### Adjusting the maximum atomic spin moment of Mg4CoNiIr10B4 (P4/m) by biaxial strain in the (001) plane

The biaxial strain in the (001) plane is varied until the maximum atomic spin moment of Mg4CoNiIr10B4 (P4/m) equals 1.75 μB to within 0.01 μB. Each run is a calculation with PBEsol in VASP 6.6.1. Runs can be carried out at -3.6, -2.4, -1.2 and 0 % only.

Starting at −3.6 %, the value obtained is 1.52 μB.
With the first run placed at the limit of the range and its value below the target, the choice of direction is fixed. The workflow proceeds to −1.2 %, for which the result is 1.69 μB.
From the last two points, a linear estimate puts the target at roughly −0.4 %. Using 0 %, the nearest available setting, the calculation gives 1.75 μB.
The deviation from 1.75 μB is within the tolerance. The search is therefore complete after three runs.